The aim is to identify which of 13 crystals of space group Cm that contain gold has a shear modulus of 52 GPa within 1 GPa. Candidates are calculated one after another with PET-OMat-S in UPET 0.3.1. The following table lists the formation energy of every candidate, as known from earlier calculations.

| candidate | formation energy (eV/atom) |
|---|---|
| KSrAl2Au2 | -0.355 |
| In2AuSb3 | -0.008 |
| Cu2AuAsSeS3 | -0.075 |
| Na2Au2GePb | -0.279 |
| Hf2Ti2ZnAu | -0.286 |
| Zn4Al5Au | 0.000 |
| AlInAuAs3 | -0.096 |
| Cu2AuAsSe3S | -0.071 |
| In4AuSb5 | -0.042 |
| AlGa3Au2P6 | -0.188 |
| KScAl2Au2 | -0.262 |
| Au3SiSn3 | -0.078 |
| AlIn4AuAs5P | -0.160 |

Among crystals of space group Cm that contain gold, earlier results show that the shear modulus is mostly lower where the formation energy is higher. The candidates are chosen with this in mind.

The calculation of Cu2AuAsSe3S is carried out first and gives 10 GPa. The last result falls short of the target. A candidate with a lower formation energy is therefore calculated: Hf2Ti2ZnAu (-0.286 eV/atom), which yields 52 GPa. This is within the tolerance around the target of 52 GPa, so this crystal is the one sought. The search is ended after two runs.